Finding the pressure that gives TiNiSn (half-Heusler) a target minimum direct gap

The aim of this search is to find the pressure at which the minimum direct gap of TiNiSn (half-Heusler) reaches 1.38 eV, within 0.01 eV. Each run is an r2SCAN calculation in VASP 6.6.1. The set of settings for which runs can be carried out is fixed to 0, 2.5, 5 and 7.5 GPa.

Starting at 0 GPa, the calculation returns 1.34 eV. With the first run at the edge of the available settings already too low, the search can only continue in one direction. It proceeds to 5 GPa, where the result is 1.41 eV. A linear estimate from the last two results places the target near 2.9 GPa. The next run is therefore at 2.5 GPa, the closest setting available, and it gives 1.38 eV. With this result inside the tolerance, the workflow stops, having used three runs in total.